Which of 11 crystals of space group Fm-3m has an elastic constant C12 of 108 GPa, within 5 GPa? The elastic constant C12 is calculated for one candidate at a time with PET-MAD-S 1.6 in UPET.

The following table gives the formation energy of the candidates. The values come from earlier calculations.

```
candidate,formation energy (eV/atom)
Na6I3N,-0.8793
LaSc3,0.1133
Cs2SnI6,-1.2400
Li3Pb,-0.3967
InPd7,-0.2458
Rb2CaZnBr6,-1.8972
Li3Ag,-0.1226
InAu3,-0.0824
Cs2CdPbBr6,-1.6023
Li3Au,-0.3920
InMo3,0.3389
```

The choice is guided by a trend seen in earlier results for crystals of space group Fm-3m. In these, the elastic constant C12 is mostly higher where the formation energy is higher.

The first candidate is InMo3. Its elastic constant C12 comes out as 198 GPa.

The value lies above the target. A lower formation energy is called for, and Li3Pb, at -0.3967 eV/atom, gives 23 GPa.

The straight line through the previous two results points to a formation energy of about -0.0394 eV/atom. The nearest candidate left is InAu3, whose formation energy is -0.0824 eV/atom. The result is 111 GPa.

This lies within the tolerance. This crystal is the one that was sought.